The aim of this search is to identify, among 12 crystals that contain arsenic, one whose volume per atom equals 12.697 Å³ to within 0.600 Å³. Each candidate was calculated individually with UPET at the PET-MAD-S 1.6 level.

The candidates and their known mean atomic mass are as follows.

| candidate | structure | mean atomic mass (u) |
|---|---|---|
| Al3GaAs2N6 | P3m1 | 32 |
| Al2Ga3Sb3As2 | Imm2 | 78 |
| B3SbAs2 | Cc | 51 |
| Al3Tl3SbAs2P3 | P31m | 88 |
| Al12Sb2As9P | Pm | 53 |
| GaBAsN | Pmn2_1 | 42 |
| In4SbAs2P | P-42m | 95 |
| B6As2PN3 | P31m | 24 |
| Cs2AgAsCl6 | P4/mmm | 66 |
| LaPd2As2 | I4/mmm | 100 |
| Al2AsN | R3m | 36 |
| Ga2In3As3P2 | R3m | 77 |

For crystals that contain arsenic, earlier calculations indicate that the volume per atom is mostly larger where the mean atomic mass is higher. This relation informed the order in which candidates were examined.

The calculation for LaPd2As2, the first candidate, gives 19.513 Å³. As the result exceeds the target, we turned to Ga2In3As3P2, whose mean atomic mass is lower (77 u). The calculated value is 25.067 Å³. Contrary to the expected trend, Ga2In3As3P2 moves the result away from the target, so the mean atomic mass cannot be the sole guide. Since the result is too high, a candidate with a lower mean atomic mass was selected, namely Al2AsN (36 u), which gives 15.860 Å³. This is too high, so a crystal with a lower mean atomic mass was chosen next: B6As2PN3, with a mean atomic mass of 24 u. It gives 9.440 Å³. A linear estimate from the two most recent results places the target near a mean atomic mass of 30 u. The nearest remaining candidate is Al3GaAs2N6, with 32 u, which yields 12.522 Å³. The search thus ends with this crystal, whose value agrees with the target of 12.697 Å³ within the tolerance.